Goal: find the pressure at which the volume per atom of Ba2LaSbO6 (C2/m) reaches 15.20 Å³, within 0.07 Å³. Calculations with PET-OMat-S in UPET 0.3.1. We can compute at 0, 3, 6 and 12 GPa, and at no setting in between.

At 0 GPa the result is 16.60 Å³.

As pressure lowers the volume per atom, a value that is too high calls for a step toward 3 GPa. That run gives 16.20 Å³.

A straight line through the last two runs reaches the target near 10.5 GPa. Nearest available setting 12 GPa gives 15.24 Å³.

That meets the target of 15.20 Å³ within tolerance. Search closed after three runs.